We search 8 crystals that contain hydrogen for a longitudinal speed of sound of 5.8 km/s, allowing 0.1 km/s. One candidate at a time is calculated with PBEsol+D3 in SIESTA.

From earlier calculations, the candidates have the following volumes per atom:

| candidate | volume per atom (Å³) |
|---|---|
| KH (rock salt) | 21.58 |
| K3NaH4 (Pm-3m) | 19.81 |
| Ca4H7F (P-43m) | 12.69 |
| NaH (rock salt) | 13.26 |
| KNaH2 (P4/mmm) | 17.94 |
| Rb4HCl3 (P4/mmm) | 33.69 |
| KNa3H4 (Pm-3m) | 15.83 |
| Ca4H3F5 (P-43m) | 13.01 |

Earlier results hold a useful trend for crystals that contain hydrogen. Their longitudinal speeds of sound mostly fall as their volumes per atom rise, so a larger volume per atom points to a lower longitudinal speed of sound, and this guides the choice. For the first candidate, Ca4H3F5, the result is 6.6 km/s. The result is too high. With a larger volume per atom of 17.94 Å³, KNaH2 is next and gives 5.0 km/s. The linear estimate from the last two results places the target near a volume per atom of 15.48 Å³. The closest candidate left is KNa3H4 (15.83 Å³), which yields 5.3 km/s. Below the target: the next choice is NaH, with a smaller volume per atom of 13.26 Å³, giving 5.8 km/s. This is the crystal sought. It was found after four runs.